So we have 15 crystals of three elements to pick from. Target effective hole mass: 2.662 mₑ, tolerance 0.050 mₑ. Calculations are PBEsol in the unnamed code, one crystal at a time. First, the band gap of each candidate. These come from earlier calculations.

```
candidate     structure  band gap (eV)
LaGaO3             R-3c           3.70
Ge2SnC3              Cm           1.30
HfSiO4            P-3m1           4.01
Cd5S4O            I-4m2           0.65
Ge4PbC5             R3m           0.67
Cs5RbF6           P-3m1           5.41
LuGaO3             C2/m           2.78
LiAlS2            I-42d           3.37
Mg3Cd2O5           Immm           1.38
Al4Sb3As          P-43m           0.75
Mg2Zn3Se5           R3m           1.50
HfRhBi     half-Heusler           0.30
MgHgTe2           I-42d           0.78
Al2In3P5          I-4m2           1.21
Sr5TeSe4           I4/m           1.91
```

Earlier results for crystals of three elements show a pattern. Those with a larger band gap mostly have a larger effective hole mass. We use that to pick the next candidate.

Let's begin with LiAlS2. We get 0.702 mₑ.

Too low. So next we want a larger band gap. That's Cs5RbF6, at 5.41 eV. It gives 2.632 mₑ.

That matches 2.662 mₑ. This is the one. It took two runs.